Calculations with PBEsol in Quantum ESPRESSO are used to locate the pressure at which GaN (wurtzite) has a phonon-limited electron mobility at 300 K of 1445.8 cm²/(V s), within 8.0 cm²/(V s). Mobilities combine HSE06 bands (VASP) with GGA electron–phonon couplings (Quantum ESPRESSO). Calculations are available only at 0, 1.5, 3, 4.5 and 6 GPa.

The first run, at 3 GPa, gives 1522.5 cm²/(V s).

This is too high, and a single run does not show which direction lowers it, so a second run is made at 1.5 GPa. It gives 1577.9 cm²/(V s).

A linear estimate from the last two runs places the target near 5.1 GPa. The closest setting that can be used is 4.5 GPa, and it yields 1482.6 cm²/(V s).

A straight line through the previous two results crosses the target at about 5.7 GPa. Taking the nearest available setting, 6 GPa, yields 1446.3 cm²/(V s).

The value falls within the tolerance, which ends the search after four runs.

All runs described in this section are collected in the following table, in the order in which they were performed.

```
pressure (GPa)  electron mobility at 300 K (cm²/(V s))
3                                               1522.5
1.5                                             1577.9
4.5                                             1482.6
6                                               1446.3
```